Point defects in crystals that contain phosphorus: selection of a crystal with a given maximum gap near the Fermi level

For 11 point defects in crystals that contain phosphorus, the task is to find one whose maximum gap near the Fermi level equals 0.31 eV within 0.06 eV, by calculating the maximum gap near the Fermi level of single candidates in VASP 6.6.1 with r2SCAN. The following values of distance to the site's neighbours were taken from earlier calculations on the candidates.

```
candidate,crystal structure,defect,mean distance to neighbours (Å)
AlGeP,P3m1,"Pb-doped, cell of 24 atoms",2.605
Al2Ga3InP6,P3m1,11.1% Si,2.292
In6SbAs2P3,P31m,"Sn-doped, cell of 36 atoms",2.666
YP5,P2_1/m,"Hf-doped, cell of 36 atoms",2.833
CdSiP2,I-42d,"Ge-doped, cell of 32 atoms",2.327
P3N5,Imm2,8.33% Si,1.695
AlInAsP,Pm,"Mg-doped, cell of 24 atoms",2.521
In2AsP,R3m,"Sn-doped, cell of 28 atoms",2.618
GaBPN,Pmn2_1,"Mn-doped, cell of 32 atoms",1.910
Ga2AsP,P3m1,"Si-doped, cell of 32 atoms",2.377
BPS4,I-4,"Ge-doped, cell of 30 atoms",2.370
```

For point defects in crystals that contain phosphorus, earlier results indicate that the maximum gap near the Fermi level is mostly smaller where the distance to the site's neighbours is larger. The candidates are chosen on this basis.

A first calculation for P3N5 with 8.33% Si gave a maximum gap near the Fermi level of 3.23 eV. Since the value was above the target, Sn-doped In6SbAs2P3 was tried next, with a larger distance to the site's neighbours of 2.666 Å. The result was 0.23 eV. Joining the last two results by a straight line, the target corresponds to a distance to the site's neighbours of approximately 2.640 Å. The calculation for Sn-doped In2AsP, the nearest remaining candidate at 2.618 Å, gave 0.33 eV. This crystal reproduces 0.31 eV within the tolerance and is therefore the one that was looked for.